The aim is the biaxial strain in the (001) plane that brings the volume per atom of Zr2Ta3NbN3 (Cm) to 14.082 Å³, within 0.010 Å³. Calculations with PBEsol in VASP answer this. Runs exist for 0, +0.5, +1 and +1.5 % and for no other setting.

We start at 0 %, which gives 13.826 Å³. Because stretching a crystal usually gives it more volume, a value that is too low calls for +1 %. This gives 13.993 Å³.

From a straight line through the last two results, the target lies at about +1.53 %. We run at +1.5 %, the nearest setting available, and obtain 14.078 Å³. This meets the target within tolerance, which ends the search.